# Selecting from crystals of four elements by formation energy

The formation energy is to be −0.71 eV/atom, within 0.10 eV/atom, for one of 14 crystals of four elements. Candidates are calculated singly with PBEsol, using VASP 6.6.1.

For reference, earlier calculations provide the volume per atom of every candidate:

| candidate | volume per atom (Å³) |
|---|---|
| TiTaNbN3 (I4mm) | 10.14 |
| Li2BeSiO4 (Pc) | 8.86 |
| CaMgPb2P4 (P222_1) | 28.29 |
| Y2Cr2S3O3 (P-4m2) | 15.75 |
| CdMoSiO6 (P312) | 11.22 |
| MnFe2PtGe2 (P3m1) | 13.13 |
| Cs2AgAuO2 (C2/m) | 29.64 |
| YTiAl2O6 (R32) | 9.67 |
| ZnSiSbAs (Pc) | 24.13 |
| In2BSb2As (I-4m2) | 26.43 |
| Fe3Co4Pd4Pt (Pmm2) | 12.58 |
| GaIn4Sb4As (Cm) | 31.98 |
| TiNb2VSe8 (C2/m) | 20.42 |
| LaScPbO4 (I4mm) | 14.55 |

Among crystals of four elements, a larger volume per atom has mostly gone with a higher formation energy in earlier results, and we use this to choose. Candidate 1 is GaIn4Sb4As, with a formation energy of −0.10 eV/atom. Too high, so CaMgPb2P4 is tried next, with its smaller volume per atom of 28.29 Å³. Result: −0.12 eV/atom. Since the value exceeds the target, we choose a smaller volume per atom: In2BSb2As (26.43 Å³), which gives 0.22 eV/atom. The result for In2BSb2As moved away from the target, against the rule of thumb, so the volume per atom is not all that counts. The search continues. Since the value exceeds the target, we choose a smaller volume per atom: TiNb2VSe8 (20.42 Å³), which gives −0.76 eV/atom. This is the crystal we were looking for, so the search ends here.